For Ba2Ni5Ge4 (C2/m), the task is to find the biaxial strain in the (010) plane at which the strain normal to the plane equals -0.4 % to within 0.1 %. The runs below are r2SCAN calculations done in VASP. You may choose only among -1.6, -0.8, +0.8 and +1.6 %, since no other settings can be run.

A first calculation at -0.8 % yields 0.4 %.

To correct a value that is too high, we use the fact that a crystal that is stretched in a plane usually gets thinner across it. This leads to +1.6 %, and the run gives -0.8 %.

The last two runs define a straight line, which crosses the target at about +0.80 %. At +0.8 %, the nearest available setting, the result is -0.4 %.

That is close enough to -0.4 %, and no further runs are needed.